# Selecting from crystals that contain nitrogen by target shear modulus

Among 10 crystals that contain nitrogen, the task is to find a crystal whose shear modulus is 36 GPa to within 4 GPa. The shear modulus is calculated with r2SCAN, in the unnamed code, candidate by candidate.

Earlier calculations give the following formation energy for each candidate.

| candidate | formation energy (eV/atom) |
|---|---|
| HfNb2CN2 (P-3m1) | -1.267 |
| Zr3MoN4 (P-6m2) | -1.412 |
| Mg6Zn2BN (P4/mmm) | -0.034 |
| ZrWN (P3m1) | -0.692 |
| Sc2AlGaN4 (Cm) | -1.413 |
| TaNb3N4 (P-6m2) | -1.297 |
| Ti3NbN4 (P4/mmm) | -1.734 |
| TiNbN2 (P-3m1) | -1.576 |
| Nb4Al2CN (P-3m1) | -0.719 |
| NbVN2 (Pmm2) | -1.273 |

Earlier results suggest that, within crystals that contain nitrogen, the shear modulus is mostly lower where the formation energy is higher. This informs the next choice.

The first candidate is NbVN2, with a shear modulus of 239 GPa. That is too high. The next candidate has a higher formation energy: Mg6Zn2BN (-0.034 eV/atom), which gives 34 GPa. That matches the target of 36 GPa within the tolerance, so this is the crystal looked for, found after two runs.